The aim is to find the number of layers that brings the band gap of MgCl2 (R-3m) to 6.83 eV with a tolerance of 0.02 eV. Calculations are carried out at the r2SCAN+D4 level in VASP 6.6.1. Structural relaxation was carried out beforehand at the PBE+D3(BJ) level. Runs are available exclusively at 1, 2, 3 and 4 layers, and no intermediate settings were examined.

A first run is performed at 3 layers and gives 6.67 eV. The value is too low. Since one run alone does not show which way to proceed, a further run is made at 4 layers, which yields 6.59 eV. The direction of the last step was incorrect. Reversing to 2 layers gives 6.83 eV. As this matches 6.83 eV within the tolerance, the procedure is complete after three runs.